**Identifying a crystal with a specified Young's modulus among crystals that contain yttrium**

The aim was to find which of 10 crystals that contain yttrium has a Young's modulus of 109.92 GPa, within 9.00 GPa. Candidates were calculated one after another using PBE in VASP 6.6.1.

Earlier calculations provide the volume per atom for every candidate. These values are given in the following table.

```
candidate  structure  volume per atom (Å³)
YSc2N3          Pmmm                12.659
YSc2AlN4        Cmmm                11.574
YNbO4           P2_1                12.252
LuYO3           P3m1                13.223
LuYTa2O8          P2                12.467
YPbPTe        P4/mmm                28.926
LiYTe2           R3m                37.530
YAg        CsCl type                24.178
YScIn2N4        Pmm2                13.107
YAl2InO6          R3                11.237
```

In earlier results for crystals that contain yttrium, crystals whose volume per atom is larger mostly have a lower Young's modulus. We rely on this trend when selecting candidates. YScIn2N4 was calculated first and gave a Young's modulus of 227.75 GPa. To lower the result, the next candidate needed a larger volume per atom. YAg, with 24.178 Å³, gave 72.88 GPa. The value was too low. The next candidate, LuYO3, has a smaller volume per atom of 13.223 Å³, and it gave 111.37 GPa. The target was reached with LuYO3, at 111.37 GPa.